**Which of the crystals with the half-Heusler structure has the wanted band gap**

I search 10 crystals with the half-Heusler structure for a band gap of 0.5 eV, within 0.1 eV. Each candidate gets its own SCAN calculation in GPAW. Earlier calculations give the formation energy for each candidate, listed below.

<table>
<tr><th>candidate</th><th>formation energy (eV/atom)</th></tr>
<tr><td>HfNiSn</td><td>-0.7699</td></tr>
<tr><td>NaSrP</td><td>-0.9627</td></tr>
<tr><td>HfNiGe</td><td>-0.8798</td></tr>
<tr><td>VFeP</td><td>-0.7088</td></tr>
<tr><td>LiInGe</td><td>-0.3119</td></tr>
<tr><td>TiNiSi</td><td>-0.8476</td></tr>
<tr><td>HfNiSi</td><td>-0.8751</td></tr>
<tr><td>CsNaSe</td><td>-1.0579</td></tr>
<tr><td>TiNiSn</td><td>-0.6762</td></tr>
<tr><td>LiMgSn</td><td>-0.1239</td></tr>
</table>

For crystals with the half-Heusler structure, earlier results show the band gap mostly falling as the formation energy rises. I use this to pick the next candidate. My first calculation is for LiInGe and gives 0.0 eV. Since the result lies below the target, I pick TiNiSn, whose formation energy is lower at -0.6762 eV/atom. It gives 0.5 eV. This meets the target 0.5 eV within the tolerance, and the search ends with this crystal.